At which pressure does Ti (hcp) reach a Fermi velocity of 2.75 ×10⁵ m/s, within 0.01 ×10⁵ m/s? LDA calculations in SIESTA 5.4.2 answer this. The calculations can be run at 0, 5, 10 and 15 GPa and at no other setting.

The first run, at 0 GPa, gives 2.62 ×10⁵ m/s. Since the first run, at an end setting, already gave a value that is too low, only one side is left. Next: 10 GPa, giving 2.71 ×10⁵ m/s. The last two runs, joined by a straight line, point to about 14.4 GPa. At 15 GPa, the closest available, the result is 2.75 ×10⁵ m/s. This matches 2.75 ×10⁵ m/s within the tolerance. The search ends after three runs.